## Finding the pressure that gives Zn (hcp) a chosen volume per atom

Calculations with r2SCAN in GPAW are used to find the pressure at which Zn (hcp) has a volume per atom of 13.347 Å³. A deviation of up to 0.080 Å³ is accepted. The available settings are 0, 4, 8 and 12 GPa, and no others can be run.

The first run, at 0 GPa, gives 14.584 Å³. The current result is too high, and pressure lowers the volume per atom. The search therefore continues with 4 GPa, which gives 13.909 Å³. A straight line through the last two points crosses the target at about 7.3 GPa. Of the available settings, 8 GPa is nearest. It gives 13.391 Å³. That meets the target within the tolerance, so the search finishes with three runs.